At which strain along [0001] under uniaxial stress does the minimum direct gap of Si4SnC5 (P3m1) come to 2.51 eV, within 0.01 eV? This is answered with calculations using PBEsol in Quantum ESPRESSO 7.5. At settings other than -2, -1, 0, +1 and +2 %, no runs could be done.

The first run, at 0 %, gives 2.46 eV.

Too low so far, and with only one run the direction is not known. A second run at +2 % gives 2.26 eV.

The last step led away from the target. Switching to the other side at -1 % gives 2.51 eV.

The result lies close enough to 2.51 eV to count as a match, and the search stopped here.